### Finding a crystal with a set density among crystals of space group I4/m

Goal: find, among 12 crystals of space group I4/m, a crystal whose density is 6.9 g/cm³ give or take 0.2 g/cm³. Method: MACE-MPA-0, code: MACE 0.3.16, one crystal per run. Below is the mean atomic mass of each candidate, known before the search starts.

```
candidate,mean atomic mass (u)
Sr2LiReO6,46.44
Sr2ZrRuO6,46.35
Ba4PbO5,83.65
ZrW4N5,89.66
Sr2TiPtO6,51.42
Sc4AlN5,27.68
HfTiPb2O6,73.68
Nb5Sb4,105.73
Sr2CuSeO6,41.38
Sr2TaGaO6,52.19
Na4PtO4,39.00
LaLu2AlO6,61.18
```

For crystals of space group I4/m, earlier results show a density that is mostly higher where the mean atomic mass is higher. We let this guide which candidate to try.

The first candidate is Nb5Sb4. Its density comes out as 8.2 g/cm³. To bring the value down we choose a lower mean atomic mass: ZrW4N5 has 89.66 u and gives 13.6 g/cm³. This goes against our rule of thumb: ZrW4N5 took us away from the target. So the mean atomic mass is only a rough guide, and the search goes on. To bring the value down we choose a lower mean atomic mass: Sc4AlN5 has 27.68 u and gives 4.2 g/cm³. Fitting a straight line to the last two results gives an estimated mean atomic mass of 45.48 u. Sr2ZrRuO6, at 46.35 u, is the best match left. It yields 5.7 g/cm³. Drawing a straight line through the last two points, we expect the target near a mean atomic mass of 61.29 u. So we take LaLu2AlO6 (61.18 u) and get 7.7 g/cm³. From the two latest results, a straight line gives a mean atomic mass of roughly 55.25 u. Among those left, Sr2TaGaO6 is nearest with 52.19 u, and its result is 6.8 g/cm³. That meets the target of 6.9 g/cm³ within the tolerance, and the search stops here.